### Determination of the biaxial strain in the (0001) plane at which ScInN2 (R-3m) attains a specified density

For ScInN2 (R-3m), the biaxial strain in the (0001) plane is to be found at which the density equals 6.484 g/cm³ within 0.020 g/cm³. Runs are made with PBEsol in GPAW. Calculations are available only at the settings 0, +1.2, +2.4 and +3.6 %.

The search is begun at 0 %, where 6.600 g/cm³ is found. A value that is too high has been obtained up to this point. Given that stretching a crystal usually lowers its density, the next run is made at +1.2 %. The result is 6.489 g/cm³. The target of 6.484 g/cm³ is thus reached within the tolerance, and the search ends here.